Goal: find the share of Rb replaced by K that brings the mean nearest-neighbour distance of Rb2ClF (Pma2) to 2.8593 Å within 0.0070 Å, using PBE calculations in GPAW 26.7.0. The settings open to me are 0, 25, 75 and 100 %. Nothing in between can be run.

My first setting was 75 %, which gives 2.7440 Å. Too low. A single run gives no direction, so I added a run at 25 % and got 2.8025 Å. Since the change went the right way but fell short, the next setting is 0 %, further along. Result: 2.8559 Å. 0 % meets the target with 2.8559 Å, so the search ends after three runs.